Among 13 crystals of two elements, one with a density of 14.0 g/cm³ to within 0.3 g/cm³ was sought. Candidates were calculated one at a time with PBE+D3(BJ) in VASP 6.6.1.

The table that follows gives the mean atomic mass of each candidate, known in advance.

| candidate | mean atomic mass (u) |
|---|---|
| AuBr (I4_1/amd) | 138.4 |
| AgSn (R-3m) | 113.3 |
| BiI (CsCl type) | 167.9 |
| TaO2 (R-3m) | 71.0 |
| SbP2 (P2_1/m) | 61.2 |
| PtBi2 (I4/mmm) | 204.3 |
| SeBr4 (P2_12_12_1) | 79.7 |
| Si5C3 (R3m) | 22.1 |
| LiC12 (P6/mmm) | 11.6 |
| CaN2 (I4/mmm) | 22.7 |
| Te3O4 (Pmmm) | 63.8 |
| VCl2 (CdI2 type) | 40.6 |
| MgCl2 (Pmma) | 31.7 |

Among crystals of two elements, a higher mean atomic mass has mostly gone with a higher density in earlier results, and the choice of candidates follows this trend.

1. To begin, LiC12 is taken, giving a density of 2.3 g/cm³.
2. Since the value falls short, a candidate with a higher mean atomic mass comes next. That is PtBi2 (204.3 u), which gives 14.0 g/cm³.

This matches 14.0 g/cm³ within the tolerance, and the search ends with this crystal.